The task is to find the strain along a shortest lattice vector under uniaxial stress that brings the minimum optical phonon frequency of CdF2 (single layer) to 223.0 cm⁻¹, within 0.4 cm⁻¹. Each run uses PBE in GPAW. Only the settings 0, +0.8, +1.6 and +3.2 % are available for this search.

At 0 %, the first calculation gives 227.0 cm⁻¹. The first result, from a setting at the end of the range, lies above the target. The remaining settings all lie on one side, and the search picks +1.6 % from them. This run returns 222.9 cm⁻¹. This meets the target of 223.0 cm⁻¹ within the tolerance, so no further run follows. An interpolation between the runs puts the exact value of 223.0 cm⁻¹ near +1.561 %.